The aim is to find the biaxial strain in the (110) plane at which InP (zinc blende) has a volume per atom of 25.23 Å³, to within 0.04 Å³. Calculations use PET-MAD-S 1.6 in UPET 0.3.1. The choice of setting is limited to -2.25, -1.5, -0.75 and 0 %.

The first run, at 0 %, gives 25.71 Å³. The value so far is too high. Since stretching a crystal usually gives it more volume, the next setting is -0.75 %. It gives 25.47 Å³. From a straight line through the last two points, the target lies at about -1.50 %. The run at -1.5 % gives 25.22 Å³. The target is met within the tolerance, and the search is complete.